# Selecting among crystals that contain zirconium by volume per atom

Which of 12 crystals that contain zirconium has a volume per atom of 12.063 Å³, within 0.300 Å³? To answer this, the candidates are calculated one at a time with LDA in VASP 6.6.1. The mean atomic mass is already known for all candidates. It is given in the table below.

```json
[
  {"candidate": "ZrRuPb2O6 (P4/mmm)", "mean atomic mass (u)": 70.3},
  {"candidate": "ZrSiO4 (R-3m)", "mean atomic mass (u)": 30.6},
  {"candidate": "KLaZr2O6 (Pmm2)", "mean atomic mass (u)": 45.6},
  {"candidate": "ZrHf3O8 (P2/m)", "mean atomic mass (u)": 62.9},
  {"candidate": "Zr2HfWO8 (P-4m2)", "mean atomic mass (u)": 56.1},
  {"candidate": "Zr3TiO8 (Pmm2)", "mean atomic mass (u)": 37.5},
  {"candidate": "Zr2HfO6 (P-3m1)", "mean atomic mass (u)": 50.8},
  {"candidate": "BaNaZrNbO6 (F-43m)", "mean atomic mass (u)": 44.0},
  {"candidate": "ZrHfAs4 (Pmn2_1)", "mean atomic mass (u)": 94.9},
  {"candidate": "ZrPtGe (half-Heusler)", "mean atomic mass (u)": 119.6},
  {"candidate": "ZrZn6W (P4/mmm)", "mean atomic mass (u)": 83.4},
  {"candidate": "ZrSe (NiAs type)", "mean atomic mass (u)": 85.1}
]
```

Earlier work on crystals that contain zirconium gives a rule. A higher mean atomic mass mostly means a larger volume per atom. The search follows this rule.

First, Zr2HfO6 is calculated. The result is 10.526 Å³. Since this is too low, ZrHf3O8 is chosen next. Its mean atomic mass, 62.9 u, is higher. It gives 12.194 Å³. This crystal fits. Two runs were made in all.